## Share of Zn replaced by Be required for a target static permittivity in ZnTe (zinc blende)

The aim was a static permittivity of 8.93 for ZnTe (zinc blende), with a tolerance of 0.20, reached by varying the share of Zn replaced by Be. All runs were done in the unnamed plane-wave code at the PBEsol level. Runs were available for 25, 50, 75 and 100 %, and only for these.

The search began at 75 %, which gave 9.36. The first value exceeded the target, and a second run at 25 % was needed to find the direction. It gave 10.79. The straight line through the last two points crossed the target at about 90 %. At 100 %, the nearest setting, the result was 8.56. Between the neighbouring settings 75 % and 100 %, the results bracketed the target of 8.93, yet neither lay within the tolerance. The nearer of the two was 100 %, at 8.56. Interpolating in a straight line gave about 88 % for the target.